Searching crystals of three elements for a target minimum direct gap

Which of 12 crystals of three elements has a minimum direct gap of 1.62 eV, to within 0.10 eV? Calculations with PBEsol in the unnamed plane-wave code, one candidate at a time, answer this.

Below, each candidate is listed with its known mean atomic mass.

| candidate | structure | mean atomic mass (u) |
|---|---|---|
| Lu2Ti2O7 | Fd-3m | 51 |
| FeSbTe | P2_1/c | 102 |
| SrTiO3 | cubic perovskite | 37 |
| HfRhSb | half-Heusler | 134 |
| YNbO4 | P2_1 | 41 |
| CdHgS2 | P3m1 | 94 |
| Ru3OsAs8 | C2/m | 91 |
| TaTlO3 | Pbcm | 87 |
| NbAlO4 | P2_1 | 31 |
| HfSiO4 | I4_1/a | 45 |
| HfTi3O8 | P-42m | 38 |
| Ba2Cu2O3 | C2/m | 64 |

The choice is guided by earlier results for crystals of three elements, in which candidates with a higher mean atomic mass mostly have a smaller minimum direct gap.

A first calculation, for YNbO4, yields a minimum direct gap of 2.91 eV. Since the value is too high, a crystal with a higher mean atomic mass comes next. That is Ba2Cu2O3, at 64 u, and it yields 2.01 eV. The result is too high. Choosing a higher mean atomic mass, we take TaTlO3, whose mean atomic mass is 87 u, and get 3.10 eV. For TaTlO3, the result moves away from the target, which the rule of thumb did not lead us to expect. Other factors besides the mean atomic mass must play a part, so the search goes on. Since the value is too high, a crystal with a higher mean atomic mass comes next. That is HfRhSb, at 134 u, and it yields 1.68 eV. That makes this the crystal we were after, and the search is complete.